Here 10 films that contain bromine are checked one at a time for a minimum direct gap of 2.6 eV, to within 0.1 eV, using PBE in GPAW. Earlier calculations give the mean nearest-neighbour distance for each candidate:

| candidate | crystal structure | film | mean nearest-neighbour distance (Å) |
|---|---|---|---|
| RbKIBr(110) | P4/mmm | 14.1 Å | 3.499 |
| CsLiBr2(100) | P4/nmm | 15.7 Å | 2.823 |
| K2BrCl(11-20) | R-3m | 9.2 Å | 3.122 |
| GaCuAsBr(11-20) | R3m | 8.1 Å | 2.372 |
| CdBiS2Br(100) | C2/m | 13.2 Å | 2.609 |
| NaBr(110) | rock salt | 6.4 Å | 2.953 |
| NaAgBrCl(11-20) | R3m | 6.2 Å | 2.612 |
| Si3Br(111) | – | 10 Å, H-capped, Br at the surface | 2.308 |
| BaBrCl(100) | P4/nmm | 9.9 Å | 3.150 |
| Na2BrCl(11-20) | R-3m | 10.4 Å | 2.812 |

For films that contain bromine, the mean nearest-neighbour distance and the minimum direct gap have mostly risen together in earlier results. So we pick candidates with that in mind.

The search opens with BaBrCl(100), whose minimum direct gap is 4.8 eV. Since the result is too high, we turn to CdBiS2Br(100), which has a smaller mean nearest-neighbour distance (2.609 Å). It gives 0.9 eV. Drawing a straight line through the last two results, the target should lie near a mean nearest-neighbour distance of 2.845 Å. The closest remaining candidate is CsLiBr2(100) (2.823 Å), which gave 4.3 eV. The linear estimate is a mean nearest-neighbour distance of about 2.716 Å. Na2BrCl(11-20), whose mean nearest-neighbour distance is 2.812 Å, comes nearest and gives 3.8 eV. The last result sits above the target. Next comes NaAgBrCl(11-20), with its smaller mean nearest-neighbour distance of 2.612 Å, and it gives 2.6 eV. This is the one. No further candidates are needed.